**Screening crystals of space group Pm for a given band gap**

Using GPAW 26.7.0 with PBE0@PBE, we calculate the band gap of 11 crystals of space group Pm one at a time, until one reaches 3.261 eV within 0.100 eV. All structures had first been relaxed with r2SCAN, and the calculations were then done on those structures.

For every candidate the mean atomic mass is known in advance, as listed below.

| candidate | mean atomic mass (u) |
|---|---|
| Hf3Ge3N8 | 61.8 |
| La2C2BrN4Cl | 47.3 |
| Ge3Sn3N8 | 49.0 |
| Zn3Cd3Te4Se2 | 100.1 |
| Bi5Sb3S12 | 89.7 |
| GaIn3P4 | 67.3 |
| Bi5Sb3Se12 | 117.9 |
| Si2GeSnO8 | 31.3 |
| In3BN4 | 51.4 |
| MgZnCd2Te4 | 103.1 |
| Bi5Sb3Te12 | 147.1 |

Among crystals of space group Pm, a higher mean atomic mass has mostly gone together with a smaller band gap in earlier results. This helps us decide which candidate to try next.

For Bi5Sb3Te12, the first crystal we calculate, the band gap is 1.579 eV. That lies below the target, so we look for a lower mean atomic mass. The choice is MgZnCd2Te4, whose mean atomic mass is 103.1 u, and the result is 2.461 eV. From a linear estimate based on the last two runs, the target should lie at a mean atomic mass near 63.2 u. The closest candidate left is Hf3Ge3N8, with 61.8 u. Its result is 3.282 eV. Since this falls within the tolerance, this crystal is the answer, found after three runs.